The aim was to find the pressure at which AlGa6InSb8 (F-43m) attained a volume per atom of 28.66 Å³ within 0.05 Å³. Calculations were performed with r2SCAN in VASP 6.6.1. Only the settings 0, 0.5, 1, 1.5 and 2 GPa were available for the calculations.

The first run, at 0 GPa, gave 29.72 Å³. The value obtained so far was too high. Since pressure lowers the volume per atom, the search moved to 0.5 GPa, which gave 29.44 Å³. Drawing a straight line through the last two points gave an estimate of about 1.89 GPa. The nearest available setting was 2 GPa, which gave 28.69 Å³. The search concluded at 2 GPa, where the result of 28.69 Å³ met the target, after three runs.